For La2LuYO6 (P3m1), the pressure is sought that brings the density to 7.29 g/cm³, within 0.02 g/cm³, using PBE calculations in VASP 6.6.1. Only the settings 0, 1.5, 3 and 6 GPa can be computed.

Starting at 0 GPa, the value is 7.11 g/cm³.

So far the result is too low. Because pressure raises the density, the search moves to 3 GPa. The result there is 7.28 g/cm³. With 7.28 g/cm³ at 3 GPa, the target is met after two runs.